This entry documents a search among 12 crystals that contain molybdenum for a formation energy of -2.8605 eV/atom (tolerance 0.0400 eV/atom), evaluating candidates individually with LDA in VASP.

Earlier calculations give the following values of mean nearest-neighbour distance for the candidates.

```
candidate         structure  mean nearest-neighbour distance (Å)
Ta5Mo3               P4/mmm                               2.7370
NbMo7                  C2/m                               2.7024
NaMoS3     cubic perovskite                               2.5225
Li2HfMoO6               R-3                               1.9259
ZrMo2N3              P6_322                               2.1820
Ta2MoCN2               Amm2                               2.0431
TaWMo4                 Cmmm                               2.7080
IrRuWMo                Pmmm                               2.7249
NbWMo2                F-43m                               2.7297
Pt4Mo                  I4/m                               2.7203
NbMoSeS3               P3m1                               2.4408
W2MoGe6                C222                               2.6240
```

For crystals that contain molybdenum, earlier results indicate that mean nearest-neighbour distance and formation energy mostly rise together. Candidates with a larger mean nearest-neighbour distance are therefore expected to have a higher formation energy. The first calculation, for NbMo7, yields -0.0505 eV/atom. The value is above the target. Next comes a crystal with a smaller mean nearest-neighbour distance: Li2HfMoO6, at 1.9259 Å. Its result is -2.8629 eV/atom. With this result the target of -2.8605 eV/atom is met within the tolerance, and this crystal is therefore the answer.